The biaxial strain in the (001) plane at which the band gap of Mg4SiSnO8 (F-43m) reaches 3.068 eV within 0.020 eV is sought. It is determined by PBE+D3(BJ) calculations with CP2K 2026.2. Prior to these calculations, the structures had been relaxed with PBE. Runs are restricted to -1.5, 0, +1.5 and +3 %, and no other settings can be used.

At +1.5 %, a value of 2.925 eV is obtained.

The value is too low. To find which way to go, a run at 0 % is made, giving 3.066 eV.

This is within the tolerance, and the search ends.